For SiO2 (Pa-3), the pressure is varied until the band gap is within 0.01 eV of 5.65 eV. All runs use r2SCAN in the unnamed code. Runs exist for 0, 1.5, 3 and 6 GPa only. Other settings are not covered.

The search starts at 0 GPa, which gives 5.37 eV.

1.5 GPa is run second. The first run used an extreme setting and gave too low a value, which leaves only settings on one side. The value for 1.5 GPa is 5.45 eV.

Fitting a straight line to the last two results puts the target near 5.2 GPa. The run at 6 GPa, the closest available setting, gives 5.66 eV.

This value meets the target within the tolerance, and the search is finished after three runs.